The aim here is to find the strain along [11-20] under uniaxial stress at which CdCl2 (R-3m) has a band gap of 3.402 eV, within 0.005 eV, using PBE+D3(BJ) calculations in VASP. Calculations can be carried out only at -2, -1, 0, +1 and +2 %, so any answer is restricted to these settings.

A first calculation at 0 % returns 3.426 eV. The value is above the target. With only one point, the direction is not yet known, so the next run is at +2 %, giving 3.372 eV. The last two runs, joined by a straight line, point to about +0.9 %. Running at the nearest available setting, +1 %, gives 3.401 eV. As this falls within the tolerance, the search is complete after three runs.